Aim of these runs: find the share of In replaced by Al at which the lattice parameter a of InAs (wurtzite) comes to 4.37 Å within 0.02 Å. Method: PET-OMat-S, program: UPET. I can only run the calculations at 0, 33.3, 66.7, 83.3 and 100 %.

Run 1, at 83.3 %, gives 4.10 Å. Too low. With a single run I cannot tell the direction, so I make a second run at 100 %, which gives 4.05 Å. That went the wrong way, so I try 66.7 %, on the other side. It gives 4.15 Å.

Right direction, too small a step. Next run at 33.3 %: 4.26 Å. The step went the right way but fell short. At 0 %, further on, I get 4.37 Å. That is inside the tolerance, and I need no further runs.